At which biaxial strain in the (001) plane does the density of Zn4Cd2Te3S3 (Cm) come to 5.181 g/cm³, to within 0.007 g/cm³? This question is addressed through Stillinger-Weber calculations carried out in LAMMPS. Calculations can be carried out only at the following settings: 0, +1, +2 and +3 %.

The initial run was made at +3 % and produced 5.084 g/cm³. Because stretching a crystal usually lowers its density, a value that is too low indicates which side of the range to pursue. The run at +2 % was chosen on that basis and yields 5.133 g/cm³. A straight line through the last two runs reaches the target at about +1.0 %. The nearest available setting is +1 %, which gave 5.182 g/cm³. This value agrees with the target of 5.181 g/cm³ within the tolerance, and the search ends here.